Searching crystals of two elements for a given shear modulus

I ask which of 10 crystals of two elements has a shear modulus of 120.7 GPa, within 5.0 GPa, and calculate the shear modulus for one candidate at a time with PET-MAD-S 1.6 in UPET 0.3.1. I list the mean nearest-neighbour distance of each candidate as found in earlier calculations.

```
candidate    structure  mean nearest-neighbour distance (Å)
In5Ag2            C2/m                                3.091
AgPd3       Cu3Au type                                2.800
GaP        zinc blende                                2.359
TiC          rock salt                                2.172
YN            P6_3/mmc                                2.320
SiSn         CsCl type                                3.001
InMo3            Fm-3m                                2.790
AlP           wurtzite                                2.371
Ag3Pt             Pmmm                                2.839
RuP2              Pnnm                                2.274
```

Among crystals of two elements, a larger mean nearest-neighbour distance has mostly gone with a lower shear modulus in earlier results. I let this guide which candidate to try.

1. For AgPd3, the first candidate, the result is 43.3 GPa.
2. Since the result lies below the target, I choose a candidate with a smaller mean nearest-neighbour distance. It is YN (2.320 Å), and the result is 56.9 GPa.
3. The result stays under the target, so the next candidate should have a smaller mean nearest-neighbour distance. For TiC, with 2.172 Å, I get 177.7 GPa.
4. The linear estimate through the last two points is a mean nearest-neighbour distance of 2.242 Å. The nearest candidate still open is RuP2, with 2.274 Å. The result is 122.0 GPa.

With this result the crystal matches the target, and I stop.